### Finding the share of Nb replaced by Ti that gives TaNb3O8 (Pmmm) a chosen mean nearest-neighbour distance

At which share of Nb replaced by Ti does the mean nearest-neighbour distance of TaNb3O8 (Pmmm) equal 1.997 Å, within 0.001 Å? Calculations with r2SCAN in VASP 6.6.1 settle it. Only 0, 33.3, 66.7 and 100 % can be used. Other settings are not available for runs.

The opening run uses 0 %. It yields 2.008 Å. No setting lies past the one used first. That first value was too high. The search can therefore move in one direction only. It moves to 33.3 %, which gives 2.001 Å. A linear estimate from the last two runs points to about 52 %. The closest setting that can be used is 66.7 %. The result there is 1.997 Å. That is close enough to 1.997 Å. No further runs are needed.